The question for GeO2 (P3_121) is at which share of Ge replaced by Ti its mean nearest-neighbour distance reaches 1.772 Å, within 0.003 Å. We answer it with PBEsol calculations in VASP. We can run the calculations at 0, 33.3, 66.7 and 100 % and at no other settings.

At 0 %, the first result is 1.752 Å.

The starting run used an end-of-range setting, and the result undershot. Only one side is left to try, so 66.7 % comes next, with a result of 1.771 Å. That result is within the tolerance, which wraps up the search after two runs.